**Which share of Ti replaced by Ta yields the wanted density in TiSi2 (Fddd)**

Which share of Ti replaced by Ta gives TiSi2 (Fddd) a density of 8.968 g/cm³? A deviation of up to 0.200 g/cm³ is accepted. The density is calculated with r2SCAN in the unnamed plane-wave code. Only 0, 25, 50, 75 and 100 % are open to calculation.

Start at 50 %. This gives 6.648 g/cm³.

The value is too low. One run cannot tell the direction. We try 75 % next and get 7.875 g/cm³.

A linear estimate from the last two points gives about 97 %. We run the closest available setting, 100 %, and get 9.020 g/cm³.

This is within the tolerance. The search ends.